## Finding the thickness of a film with (110) faces that gives CdS (zinc blende) the right ionisation energy

Calculations with HSE06@PBE in GPAW 26.7.0 are used to track down the thickness of a film with (110) faces at which the ionisation energy of CdS (zinc blende) comes to 6.609 eV, allowing a margin of 0.006 eV. The structures themselves were not optimized in this step but had already been relaxed with PBEsol. Runs are available at 6.2, 10.3, 14.4 and 18.6 Å and at no other settings.

The first run, at 14.4 Å, gives 6.628 eV.

Too high, then. With just one result there is no telling which way to turn, so the search tries 18.6 Å next and obtains 6.637 eV.

The last step went the wrong way, so the next run is made on the other side, at 10.3 Å. It gives 6.607 eV.

That falls inside the tolerance, which brings the search to a close.

The table below lists every run described above, in the order in which it was carried out.

```
thickness (Å),ionisation energy (eV)
14.4,6.628
18.6,6.637
10.3,6.607
```